The aim is to identify which of 15 crystals with the wurtzite structure has a volume per atom of 11.74 Å³, within 0.70 Å³. The volume per atom is calculated for one candidate at a time, using LDA in GPAW 26.7.0. Each candidate is listed below together with its mean atomic mass, which is already known.

| candidate | mean atomic mass (u) |
|---|---|
| GaAs | 72 |
| InP | 73 |
| BeTe | 68 |
| TaN | 97 |
| AgI | 117 |
| AlN | 20 |
| BN | 12 |
| ZnTe | 96 |
| LiF | 13 |
| LiCl | 21 |
| ZrAs | 83 |
| ZrCl | 63 |
| CdO | 64 |
| MgS | 28 |
| CuI | 95 |

The selection of candidates is guided by earlier results for crystals with the wurtzite structure, in which a higher mean atomic mass mostly goes with a larger volume per atom.

For ZnTe, the first crystal considered, the calculation gives 26.64 Å³. As the result is too high, a candidate with a lower mean atomic mass is taken next. For MgS (28 u), the calculation gives 21.83 Å³. Since the result exceeds the target, the next candidate should have a lower mean atomic mass. BN, at 12 u, is selected and yields 5.75 Å³. A straight line through the last two results places the target at a mean atomic mass of about 18 u. Of the remaining candidates, AlN comes closest, at 20 u, and gives 10.27 Å³. Fitting a straight line to the last two points gives a mean atomic mass of roughly 23 u for the target. Among the candidates left, LiCl, with 21 u, is closest. Its result is 19.12 Å³. The search ends without a match. Based on the results so far and the rule that guided the search, the wanted crystal should have a mean atomic mass between 20 u and 21 u, but none of the remaining candidates falls in that interval. After five runs, the closest result was that of AlN, at 10.27 Å³.